# Searching crystals of space group F-43m for a target elastic constant C12

We searched 9 crystals of space group F-43m for an elastic constant C12 of 69.11 GPa (tolerance 7.00 GPa), calculating one candidate after another with r2SCAN in the unnamed plane-wave code. The table gives the formation energy of each candidate, taken from earlier calculations.

```
candidate,formation energy (eV/atom)
CsLiMoO4,-2.325
ZrSiO4,-3.198
CsLiWO4,-2.420
TaNbRuW,-0.127
TiNbRhMo,-0.445
CsLiCrO4,-2.173
TiAgPtRu,-0.243
LiScCo4Se8,-0.646
NbNiWMo,0.133
```

For crystals of space group F-43m, earlier results show that a higher formation energy mostly goes with a higher elastic constant C12. The choice of candidate follows this.

Starting with NbNiWMo, we obtain 223.30 GPa.

Above the target, hence a lower formation energy: CsLiWO4, with -2.420 eV/atom, gives 31.41 GPa.

A linear estimate from the last two points suggests a formation energy near -1.918 eV/atom. The closest remaining candidate is CsLiCrO4, at -2.173 eV/atom, giving 33.27 GPa.

Too low. A higher formation energy should help, so LiScCo4Se8 (-0.646 eV/atom) comes next, giving 64.29 GPa.

This is the crystal sought, so the search ends here.